Finding the biaxial strain in the (001) plane at which Al5NiAg2 (Pmm2) reaches a target volume per atom

Using MACE-MPA-0 in MACE 0.3.16, we search for the biaxial strain in the (001) plane at which the volume per atom of Al5NiAg2 (Pmm2) equals 15.722 Å³ within 0.030 Å³. The settings you can choose from are -2.4, -1.2, 0, +1.2 and +2.4 %, and nothing in between can be run.

Starting at 0 %, we obtain 15.574 Å³. At this point the result is too low, and stretching a crystal usually gives it more volume. The search therefore continues with +1.2 %, which yields 15.740 Å³. This lies within the tolerance of the target, so no further runs are needed.